Using SCAN in VASP, candidates from 9 crystals that contain zirconium are calculated one after another until one has a band gap of 3.75 eV, within 0.20 eV. All crystal structures had first been relaxed with PBE.

The mean atomic mass of each candidate is already known:

```
candidate	structure	mean atomic mass (u)
SrCaZr2O6	Amm2	41
ZrSiO4	R-3m	31
BaZrO3	I4/mcm	55
Sr3ZrSn2O9	Cmmm	49
Sr2ZrIrO6	P4/mmm	55
Sr5Zr3Si8	C2	59
Zr3HfO8	P-4m2	48
BaZrAl2Se6	I-42m	76
ZrHfTi2O8	Pm	41
```

Guide for crystals that contain zirconium, from earlier results: a higher mean atomic mass mostly comes with a smaller band gap.

The search starts with Zr3HfO8, which gives 4.65 eV. Too high. Next comes BaZrO3, with a higher mean atomic mass of 55 u, giving 3.67 eV. This is the crystal the search was for, and no further candidate is checked.